This search varies the biaxial strain in the (001) plane for ScGaIn2N4 (Cmmm). The target volume per atom is 12.19 Å³, within 0.02 Å³. Each run is a calculation with PBE in VASP 6.6.1. The available settings are -1.2, 0, +1.2 and +2.4 %. No other setting can be run.

First run at 0 %. Result: 12.01 Å³.

Result so far: too low. From physics, stretching a crystal usually gives it more volume. The search therefore continues with +1.2 %, which gives 12.18 Å³.

The result is close enough to the target. No further run is needed.